**MgGeO3 (C2/c): volume per atom against share of Mg replaced by Zn**

Which share of Mg replaced by Zn gives MgGeO3 (C2/c) a volume per atom of 12.53 Å³, within 0.06 Å³? This is found by calculation, with PBE in VASP. Runs are possible only at 0, 25, 50, 75 and 100 %.

First run at 50 %: the result is 11.65 Å³. That is too low, and one run does not show which way to go. A second run at 75 % gives 12.24 Å³. Still short of the target, so the search continues in the same direction to 100 %, giving 12.56 Å³. The result is within the tolerance. The search is complete after three runs. Exactly 12.53 Å³ would lie at roughly 97.7 %, by interpolation between runs.